### Searching crystals that contain sulfur for a given elastic constant C44

Which of these 10 crystals that contain sulfur reaches an elastic constant C44 of 84.53 GPa, within 2.00 GPa? Candidates are calculated singly with PBE in the unnamed plane-wave code. Start from volume per atom, known for each candidate from earlier calculations.

| candidate | structure | volume per atom (Å³) |
|---|---|---|
| MnS | rock salt | 16.5 |
| LiSbS3 | R3c | 20.7 |
| Sn4Te3S5 | R3m | 28.5 |
| Sc4S3O3 | R32 | 16.1 |
| Al4As2S3 | P-6m2 | 20.1 |
| Zn3Cd3TeSe3S2 | P31m | 26.3 |
| InAgS2 | I-42d | 25.2 |
| WSO6 | P4/mmm | 12.4 |
| Ca2CdHgS4 | P3m1 | 28.9 |
| Zn3CdSe2S2 | P3m1 | 23.2 |

Guide: in earlier results for crystals that contain sulfur, the elastic constant C44 is mostly lower where the volume per atom is larger. The search begins with LiSbS3, giving 25.09 GPa. The result is below the target, so we move to a smaller volume per atom and take WSO6, at 12.4 Å³. Result: 84.93 GPa. This is the one looked for. It agrees with 84.53 GPa within the tolerance.